**Looking through point defects in crystals that contain aluminium for a set substitution energy**

The task is to find, among 8 point defects in crystals that contain aluminium, one with a substitution energy of 0.53 eV, give or take 0.10 eV. Each candidate is calculated in turn with SevenNet-l3i5 in SevenNet 0.13.0.

Previous work has computed the distance to the site's neighbours for each candidate. The table collects these values.

```
candidate  crystal structure                      defect  mean distance to neighbours (Å)
AlCu2BS4                 I-4  Zn-doped, cell of 32 atoms                             2.32
ScAl2N3                P-3m1   S-doped, cell of 36 atoms                             2.35
Ta3Al3N8                R-3m   C-doped, cell of 28 atoms                             2.09
YAl3                P6_3/mmc  Ga-doped, cell of 24 atoms                             3.04
AlCu                 WC type  Ge-doped, cell of 36 atoms                             2.69
TaNbAl6                 C2/m  Zn-doped, cell of 24 atoms                             2.83
AlIn3N4                P-43m  Cd-doped, cell of 32 atoms                             2.27
Al3AsP2                 P3m1  Ge-doped, cell of 24 atoms                             2.41
```

In earlier results for point defects in crystals that contain aluminium, those with a larger distance to the site's neighbours mostly had a lower substitution energy. This rule shapes which candidate comes next.

1. The first candidate is C-doped Ta3Al3N8. Its substitution energy comes out at 3.83 eV.
2. The result is too high. The next pick is Ge-doped AlCu, with a larger distance to the site's neighbours of 2.69 Å. It returns 0.65 eV.
3. This is above the target. A candidate with a larger distance to the site's neighbours should help, and Zn-doped TaNbAl6 has one, at 2.83 Å. Its result is 0.47 eV.

This crystal matches 0.53 eV closely enough. The search is over.